**Which pressure brings LaS (rock salt) to the set Fermi velocity**

This search looks for the pressure that brings the Fermi velocity of LaS (rock salt) to 7.653 ×10⁵ m/s, within 0.020 ×10⁵ m/s, using PBEsol in VASP. Calculations are available at 0, 1.5, 3, 4.5 and 6 GPa and at no other settings.

Starting at 3 GPa: 7.447 ×10⁵ m/s. That is too low, and one run does not show which way to go, so a second run is made at 4.5 GPa. It gives 7.551 ×10⁵ m/s. Drawing a straight line through the last two results puts the target near 6.0 GPa. Next run at 6 GPa, the nearest available, gives 7.648 ×10⁵ m/s. The search ends with this run, as the result lies within the tolerance.